# Selecting, from films with (100) faces, a crystal of given ionisation energy

The question considered here is which of 9 films with (100) faces reaches an ionisation energy of 4.8 eV to within 0.1 eV. Calculations in VASP with HSE06 address it, candidate by candidate. Prior to these calculations, the crystal structures were relaxed with PBE. Previous calculations have established the band gap of each candidate. The table below presents these values.

```
candidate         crystal structure    film  band gap (eV)
NbCuO3(100)                    C2/m   5.1 Å           3.10
TiSnO4(100)                   I-4m2   7.8 Å           4.16
GeSnO4(100)                  Pmn2_1   9.3 Å           1.88
ZrHfTi2O8(100)                I-4m2  10.2 Å           4.54
Na2BiSbO4(100)                   C2  14.7 Å           2.38
Al3SbAs2(100)                 I-4m2   6.3 Å           0.54
Zn5TeSe2S2(100)               I-4m2   8.1 Å           2.45
Cs5Sr2BiSb2(100)               I4mm  12.0 Å           0.47
Al2O3(100)                     C2/m  11.6 Å           5.98
```

For films with (100) faces, previous results suggest that the band gap and the ionisation energy tend to rise together: those with a larger band gap mostly have a higher ionisation energy. This serves as a guide in the present search.

The calculation for GeSnO4(100), taken first, gives 7.9 eV.

To lower the result, a candidate with a smaller band gap is selected, namely Cs5Sr2BiSb2(100) (0.47 eV). It yields 2.3 eV.

Drawing a straight line through the two most recent results, the target corresponds to a band gap of roughly 1.10 eV. Among the candidates left, Al3SbAs2(100), with 0.54 eV, lies closest, and its calculation gives 5.4 eV.

After three runs, the search ends without a match. The results so far, read together with the rule that guided the search, place the wanted crystal at a band gap between 0.47 eV and 0.54 eV. However, none of the remaining candidates falls within this interval. The closest result was that of Al3SbAs2(100), at 5.4 eV, against a target of 4.8 eV.